This search addresses the biaxial strain in the (001) plane at which AlCdAgTe3 (Cm) attains a density of 5.45 g/cm³ (tolerance 0.01 g/cm³), using VASP at the r2SCAN level. Runs could be performed at -0.8, 0, +0.8 and +1.6 % only.

At 0 %, a value of 5.41 g/cm³ is obtained. Because stretching a crystal usually lowers its density and the current value was too low, -0.8 % was chosen for the next run, giving 5.45 g/cm³. The tolerance is therefore satisfied, and the search was completed after two runs.